We look for a maximum zone-centre phonon frequency without LO shift of 291.7 cm⁻¹, within 2.0 cm⁻¹, among 11 crystals of space group Cmmm that contain palladium. Each candidate gets its own EAM calculation in LAMMPS.

We start from earlier calculations of the mean nearest-neighbour distance. The table gives it for every candidate.

```
candidate  mean nearest-neighbour distance (Å)
Fe4Co3Pd                                  2.47
Au7Pd                                     2.85
Ni9PdPt2                                  2.53
Fe7PdPt8                                  2.60
CoNiPd2                                   2.64
Ni5Pd2Pt                                  2.56
FePd3                                     2.70
Fe2PdPt                                   2.62
Co2NiPd                                   2.58
CoNi2Pd                                   2.57
Fe2CoPd                                   2.60
```

Among crystals of space group Cmmm that contain palladium, those with a larger mean nearest-neighbour distance mostly have a lower maximum zone-centre phonon frequency without LO shift. We use this trend to choose the next candidate. We start with FePd3, which gives 237.8 cm⁻¹. The value falls short. A smaller mean nearest-neighbour distance should help, so Co2NiPd (2.58 Å) is next. It gives 292.1 cm⁻¹. This crystal is the one we were looking for. The search ends after two runs.